At which biaxial strain in the (0001) plane does the minimum direct gap of SiO2 (P3_121) reach 6.03 eV, within 0.01 eV? Calculations with PBE+D3 in Quantum ESPRESSO should answer this. Relaxation of the structures was done separately, with PBEsol. Keep in mind that runs are restricted to -2.4, -1.2, 0, +1.2 and +2.4 %.

We start at 0 % and get 6.13 eV. The value is above the target. To see which way the setting acts, we try +1.2 % and get 6.09 eV. A straight line through the last two runs reaches the target at about +3.0 %. The nearest available setting is +2.4 %, which gives 6.03 eV. That is within the tolerance, so the search stops here.